**Candidates from crystals of space group Fm-3m for a required Young's modulus**

Which of 16 crystals of space group Fm-3m has a Young's modulus of 118 GPa, within 7 GPa? The Young's modulus is calculated with SevenNet-l3i5 in SevenNet, one candidate at a time.

Table of volumes per atom for the candidates, taken from earlier calculations:

| candidate | volume per atom (Å³) |
|---|---|
| Ba2TiPbO6 | 14.74 |
| MgSc6CdC2 | 19.18 |
| La2ScGaO6 | 12.68 |
| HfZnF6 | 16.67 |
| Sr2CdReO6 | 14.39 |
| Na6Se2ClO8F | 16.07 |
| Ba2ZrPbO6 | 15.89 |
| SrEuTi2O6 | 12.23 |
| Ba2ZrNbO6 | 14.86 |
| K3Bi | 41.56 |
| Ti2GeSnO6 | 11.99 |
| CaLaRu2O6 | 12.44 |
| TaNbAg2O6 | 12.90 |
| TiSnPb2O6 | 13.31 |
| Ba2ZrTiO6 | 14.20 |
| Ba2HfPbO6 | 15.61 |

Guide for the search: among crystals of space group Fm-3m, the volume per atom and the Young's modulus have mostly moved in opposite directions in earlier results, a larger volume per atom going with a lower Young's modulus.

Began with Ba2ZrTiO6 and got 229 GPa.

That is above the target. Moved to a larger volume per atom with MgSc6CdC2, at 19.18 Å³. Result: 114 GPa.

Match found: this is the crystal that was looked for. Search closed.